## Young's modulus screening across crystals that contain strontium

Which of these 15 crystals that contain strontium reaches a Young's modulus of 51.47 GPa, to within 10.00 GPa? Candidates were calculated one by one, PBEsol in VASP. Each candidate already has a calculated formation energy from earlier work. These are the values:

| candidate | structure | formation energy (eV/atom) |
|---|---|---|
| Sr2SiCN4 | C2/m | −0.700 |
| Sr2ZrTiO6 | Fm-3m | −3.314 |
| BaSr2Al3Ge3H3 | R3 | −0.553 |
| SrPbSe2 | R-3m | −1.286 |
| SrCaTi2O6 | Fm-3m | −3.248 |
| SrHf2CdO6 | Fm-3m | −2.897 |
| BaSrHfTiO6 | Pmmm | −3.352 |
| Sr3Ca4La | Im-3m | 0.071 |
| Sr6GeO8 | Fm-3m | −2.614 |
| SrYPb6 | Fm-3m | −0.374 |
| Sr2InPO6 | Fm-3m | −2.411 |
| BaSrSn | half-Heusler | −0.588 |
| Ba3Sr | Fm-3m | 0.004 |
| SrCdSnH2 | P3m1 | −0.340 |
| SrHfS3 | P3m1 | −1.642 |

Previous results for crystals that contain strontium say that a higher formation energy mostly means a lower Young's modulus, at least within this group. The search relies on that.

The calculated Young's modulus of BaSrHfTiO6, the first candidate, is 269.96 GPa. Since the value is too high, a higher formation energy is needed. BaSrSn, with −0.588 eV/atom, gives 30.67 GPa. Fitting a line through the last two results gives a formation energy of roughly −0.828 eV/atom. Of the remaining crystals, Sr2SiCN4 comes closest with −0.700 eV/atom, and gives 44.73 GPa. This crystal meets the target within the tolerance. Total: three runs.